We search 11 crystals that contain tellurium for a maximum atomic spin moment of 0.984 μB, within 0.090 μB. Candidates are calculated one by one with PBE+D3(BJ) in the unnamed plane-wave code. Earlier calculations give the mean nearest-neighbour distance of each candidate:

```json
[
  {"candidate": "V2TeSeS2", "structure": "P3m1", "mean nearest-neighbour distance (Å)": 2.434},
  {"candidate": "TiVTe4", "structure": "P2/m", "mean nearest-neighbour distance (Å)": 2.708},
  {"candidate": "LaVTe2Se2", "structure": "P-6m2", "mean nearest-neighbour distance (Å)": 2.861},
  {"candidate": "VSnTe4", "structure": "P3m1", "mean nearest-neighbour distance (Å)": 2.832},
  {"candidate": "Cr2SiGeTe6", "structure": "R3", "mean nearest-neighbour distance (Å)": 2.553},
  {"candidate": "LaTbTe6", "structure": "Amm2", "mean nearest-neighbour distance (Å)": 3.129},
  {"candidate": "ReTeSe", "structure": "P-6m2", "mean nearest-neighbour distance (Å)": 2.613},
  {"candidate": "VSnTe4", "structure": "P2/m", "mean nearest-neighbour distance (Å)": 2.734},
  {"candidate": "ScVTe2Se2", "structure": "P-6m2", "mean nearest-neighbour distance (Å)": 2.688},
  {"candidate": "Ta3VTe8", "structure": "P3m1", "mean nearest-neighbour distance (Å)": 2.760},
  {"candidate": "VReTe2S2", "structure": "P-6m2", "mean nearest-neighbour distance (Å)": 2.531}
]
```

For crystals that contain tellurium, earlier results show that a larger mean nearest-neighbour distance mostly goes with a larger maximum atomic spin moment. This guides the choice.

1. Starting with VSnTe4 (P2/m), we obtain 1.119 μB.
2. Since the value is too high, the next candidate has a smaller mean nearest-neighbour distance. That is TiVTe4, with 2.708 Å. Its result is 1.219 μB.
3. The rule of thumb failed for TiVTe4. Its result is further from the target, so mean nearest-neighbour distance is not the whole story. The search continues. We need to come down, so we choose ScVTe2Se2, whose mean nearest-neighbour distance is smaller, at 2.688 Å. This gives 1.037 μB.

This crystal fits. No further candidate is needed.